### Identifying a crystal with a given band gap among crystals of three elements

Among 9 crystals of three elements, we look for a band gap of 4.904 eV, allowing a tolerance of 0.200 eV. The band gap is computed with PBE+D3(BJ) in SIESTA, one candidate at a time. The crystal structures had been relaxed with PBEsol before these calculations.

Each candidate's mean atomic mass is available beforehand and is shown below.

```json
[
  {"candidate": "RbGeCl3", "structure": "P2_1/m", "mean atomic mass (u)": 52.89},
  {"candidate": "Mg2SiO4", "structure": "P-3m1", "mean atomic mass (u)": 20.10},
  {"candidate": "GaInO3", "structure": "P6_3/mmc", "mean atomic mass (u)": 46.51},
  {"candidate": "Mg2SiO4", "structure": "spinel", "mean atomic mass (u)": 20.10},
  {"candidate": "GaIn5N6", "structure": "P3m1", "mean atomic mass (u)": 60.66},
  {"candidate": "AlBP2", "structure": "R3m", "mean atomic mass (u)": 24.93},
  {"candidate": "Al2Ga3P5", "structure": "Cm", "mean atomic mass (u)": 41.80},
  {"candidate": "GaAlN2", "structure": "P4/mmm", "mean atomic mass (u)": 31.18},
  {"candidate": "Si2N2O", "structure": "Cmc2_1", "mean atomic mass (u)": 20.04}
]
```

Earlier results for crystals of three elements show a tendency for the band gap to be smaller when the mean atomic mass is higher. This is used to guide the selection.

For GaInO3, the first candidate, the band gap comes out as 1.530 eV. Because this is too low, the search moves to Mg2SiO4 (P-3m1), a crystal with a lower mean atomic mass of 20.10 u. Its result is 4.761 eV. This crystal matches the target of 4.904 eV within the tolerance and is the one that was looked for.